The question addressed here is which of 12 crystals that contain tin has a band gap of 3.0 eV, within 0.1 eV. The band gap is calculated for one candidate at a time with PBEsol in GPAW with local orbitals. The crystal structures used in these calculations had previously been relaxed with r2SCAN.

The table below gives the mean atomic mass, known in advance, for every candidate.

<table>
<tr><th>candidate</th><th>structure</th><th>mean atomic mass (u)</th></tr>
<tr><td>SiGe2SnO8</td><td>Imm2</td><td>35.00</td></tr>
<tr><td>Li2MgSnSe3S</td><td>Pc</td><td>53.23</td></tr>
<tr><td>SiSn</td><td>zinc blende</td><td>73.40</td></tr>
<tr><td>Si2Sn2Se7S</td><td>P1</td><td>73.20</td></tr>
<tr><td>LiMgPdSn</td><td>F-43m</td><td>64.09</td></tr>
<tr><td>Si2SnCO8</td><td>C2</td><td>26.24</td></tr>
<tr><td>K2GeSnCl6</td><td>Pm</td><td>48.22</td></tr>
<tr><td>Ge2SnPb</td><td>Cm</td><td>117.79</td></tr>
<tr><td>Zn2SnTe2Se</td><td>P-3m1</td><td>97.27</td></tr>
<tr><td>Be2SiSnAs4</td><td>I-4</td><td>58.06</td></tr>
<tr><td>SiGe2Sn</td><td>Cm</td><td>73.01</td></tr>
<tr><td>TiGeSn2Se4S4</td><td>C2</td><td>66.84</td></tr>
</table>

The choice of candidates rests on earlier findings for crystals that contain tin, according to which their mean atomic masses and band gaps mostly vary in opposite directions.

Starting with SiGe2Sn, the calculated band gap amounts to 0.0 eV. The value lies below the target. The next candidate is therefore Si2SnCO8, with a lower mean atomic mass of 26.24 u, and its calculation yields 3.0 eV. This crystal is therefore the one sought, and the search concludes.